Which of 12 crystals that contain indium has a Young's modulus of 253.73 GPa, within 6.00 GPa? The Young's modulus is calculated with PET-OMat-S in UPET 0.3.1, one candidate at a time.

Known values of formation energy from earlier calculations:

| candidate | formation energy (eV/atom) |
|---|---|
| InCoNi (P6_3/mmc) | 0.189 |
| Al5In3Sb4P2N2 (Cm) | -0.156 |
| AlIn3N4 (P-43m) | -0.296 |
| InAuP2 (P-4m2) | 0.048 |
| Sc2Ga2InN5 (R-3m) | -0.697 |
| Ga2In3P5 (R3m) | -0.275 |
| Ga2InSb2As (Imm2) | -0.178 |
| InBi (P4/nmm) | 0.019 |
| In4SbAsP2 (R3m) | -0.164 |
| AlIn6Sb5As2 (R3m) | -0.141 |
| In8Ni2AgAu (P422) | -0.073 |
| In2Co (P4/mmm) | 0.012 |

Earlier results for crystals that contain indium show that those with a higher formation energy mostly have lower values of Young's modulus. This guides the choice.

First comes In8Ni2AgAu, which gives 38.72 GPa. Too low. Moving to a lower formation energy, the next candidate is AlIn3N4 (-0.296 eV/atom), which yields 178.89 GPa. That is too low, so a crystal with a lower formation energy comes next: Sc2Ga2InN5, with -0.697 eV/atom. It gives 252.05 GPa. The search therefore ends here with the crystal sought.